# Ti3Co7Mo3 (R3m) with the biaxial strain in the (11-20) plane varied to match a required strain normal to the plane

Task: find the biaxial strain in the (11-20) plane that gave Ti3Co7Mo3 (R3m) a strain normal to the plane of 0.6 %, to within 0.1 %. The calculations were done with PBEsol in VASP. Only -1.5, -0.75, +0.75 and +1.5 % were open to calculation, so the answer had to be chosen from among these values.

The search started with a run at +0.75 %, which gave -0.5 %.

At this stage the value was too low. It is known that a crystal that is stretched in a plane usually gets thinner across it. The search therefore continued with -0.75 %, and the result was 0.6 %.

The value was within the tolerance of the target, which ended the search.